KMgF3 (cubic perovskite): adjusting biaxial strain in the (110) plane to reach a chosen strain normal to the plane

We look for the biaxial strain in the (110) plane that gives KMgF3 (cubic perovskite) a strain normal to the plane of -0.3 %, to within 0.1 %, using PBE in SIESTA. We can run the calculations only at -1, -0.5, +0.5 and +1 %.

We start at -0.5 % and get 0.3 %.

We know that a crystal that is stretched in a plane usually gets thinner across it. With the value too high, the next setting is +0.5 %, and it returns -0.3 %. This is within the tolerance, so the search stops here.